Which of 10 films that contain yttrium has an ionisation energy of 4.177 eV, within 0.100 eV? Candidates are calculated one after another with PBEsol in VASP 6.6.1. Values of band gap already calculated for the candidates are collected in the following table.

```
candidate	crystal structure	film	band gap (eV)
YIn2Cu3O6(010)	C2/m	15.2 Å	0.85
LaYO3(010)	–	8 Å, La at the surface	2.96
Y4InN5(010)	Immm	7.3 Å	0.74
Y2AlInN4(11-20)	P3m1	3.6 Å	1.47
YVO4(100)	I4_1/amd	10.7 Å	2.74
Y6Sc3Al3Se4O14(11-20)	–	8 Å, Se at the surface	2.52
YScInN3(110)	I4mm	9.4 Å	0.85
La3YO6(11-20)	P3m1	7.7 Å	2.88
Ba2YTaO6(110)	Fm-3m	11.9 Å	2.47
Y2ScGaN4(010)	Cm	6.5 Å	1.18
```

In choosing among the candidates, use is made of the observation that, for films that contain yttrium, a larger band gap mostly goes with a higher ionisation energy.

The search starts with LaYO3(010), for which 4.287 eV is obtained.

This is too high, so a crystal with a smaller band gap is taken next: La3YO6(11-20), with 2.88 eV. It gives 4.128 eV.

The search among the crystals ends here, since this one fulfils the condition.